At which pressure does the density of NaBiO3 (R-3) reach 6.614 g/cm³, within 0.030 g/cm³? Calculations with PBE in VASP are used to find out. The available settings are limited to 0, 1.5, 3, 4.5 and 6 GPa.

First up is 0 GPa, giving 6.146 g/cm³. The value so far is too low. Since pressure raises the density, the next run uses 3 GPa, which gives 6.470 g/cm³.

Using a straight line through the two latest runs, the estimate is about 4.3 GPa. The nearest setting available is 4.5 GPa. Result: 6.611 g/cm³. That falls within tolerance, which finishes the search in three runs.